Locating the shear strain between [001] and [110] that sets the Fermi velocity of AgSn3 (Cu3Au type)

Calculations with PBE in PySCF 2.15.1 were used to find the shear strain between [001] and [110] at which AgSn3 (Cu3Au type) has a Fermi velocity of 8.41 ×10⁵ m/s, within 0.02 ×10⁵ m/s. No setting other than 0, +1.5, +3 and +4.5 % is accessible to the calculations.

The initial run at 0 % resulted in 8.60 ×10⁵ m/s.

Starting at the limit of the range, the first run gave too high a value. The remaining settings all lie on one side of it. Of these, +3 % comes next. Its run gives 8.41 ×10⁵ m/s. This meets the tolerance. In total, the search required two runs.